For Si3SnO8 (C2/m), the pressure is sought at which the lattice parameter c comes to 4.3498 Å, with a tolerance of 0.0020 Å. Each run uses rigid-ion Morse as implemented in LAMMPS. The available runs are restricted to the settings 0, 3, 6 and 9 GPa.

At 0 GPa, the first run yields 4.3791 Å.
It is known that pressure usually shortens the lattice parameters. With the present value too high, the appropriate next setting is 6 GPa, and it gives 4.3492 Å.
This lies within the tolerance, and the search is complete after two runs.
Interpolation between the runs places exactly 4.3498 Å at about 5.88 GPa.